This page tracks a search among 11 crystals that contain zinc. The goal is a band gap of 0.32 eV, give or take 0.07 eV. Candidates are calculated one by one with rev-vdW-DF2 in VASP. The crystal structures were relaxed beforehand with PBE. The table below gives the known mean atomic mass of each candidate.

```
candidate,mean atomic mass (u)
ZnGeN2 (Pna2_1),41.5
BaHfZn2 (P4/mmm),111.6
ZnAs (Pbca),70.2
ZnSnO3 (P2/c),46.4
Zn6GaBi (R-3m),83.9
ZnTe (wurtzite),96.5
Mn2ZnTe4 (spinel),98.0
ZnSiN2 (R-3m),30.4
Zn2SeS (R3m),60.4
ZnCuPb2O4 (P4/mmm),75.9
ZnCd2Te3 (P3m1),112.2
```

Among crystals that contain zinc, a higher mean atomic mass mostly goes with a smaller band gap. This comes from earlier results. It helps us pick the next candidate.

For BaHfZn2, the first candidate, we get 0.00 eV. Below target. The next choice is Mn2ZnTe4, with a lower mean atomic mass of 98.0 u. Its result is 0.00 eV. The value falls short. Zn6GaBi has a lower mean atomic mass, namely 83.9 u. We calculate it and get 0.00 eV. This is too low. So we pick a crystal with a lower mean atomic mass: ZnAs, at 70.2 u. It gives 0.29 eV. This is the crystal the search was after. It took four runs to find it.